Locating a prescribed shear modulus within crystals that contain lead

We seek, among 12 crystals that contain lead, a crystal whose shear modulus is 70.9 GPa, to within 2.0 GPa. Candidates are calculated one after another with MACE-MPA-0 in MACE 0.3.16. Earlier calculations give the formation energy of every candidate. These values are collected in the following table.

```
candidate                   formation energy (eV/atom)
K8TiPbO8 (P1)                                   -1.801
SnPbBi2O6 (R-3)                                 -1.431
Pb4TeSeS2 (R3m)                                 -0.511
MnCoCuPb (F-43m)                                 0.311
ZrTaPb2O6 (P4/mmm)                              -2.388
Cs4GePb3Br12 (Im-3m)                            -1.405
SrSiGePbO6 (Pmmm)                               -2.137
InAu2Sn2Pb (R3m)                                -0.148
BaSrZrPbO6 (P4_2/mmc)                           -2.582
BaZr2PbO6 (Cmcm)                                -2.983
CsPbCl3 (cubic perovskite)                      -1.644
GeSnPb5C5 (Cm)                                   1.176
```

Among crystals that contain lead, a higher formation energy has in earlier results mostly gone together with a lower shear modulus. The search draws on this tendency. We begin with GeSnPb5C5, which gives 34.5 GPa. The next candidate, Pb4TeSeS2, has a lower formation energy of -0.511 eV/atom, since the last result was too low. It gives 21.8 GPa. The result for Pb4TeSeS2 moved away from the target, against the rule of thumb. The formation energy is evidently not all that counts. The search continues. The next candidate, BaSrZrPbO6, has a lower formation energy of -2.582 eV/atom, since the last result was too low. It gives 68.4 GPa. A straight line through the last two results puts the target at a formation energy of about -2.693 eV/atom. Among the remaining candidates, BaZr2PbO6 comes nearest with -2.983 eV/atom, and it gives 70.6 GPa. The result falls within the tolerance around the target. This crystal is therefore the one looked for, found after four runs.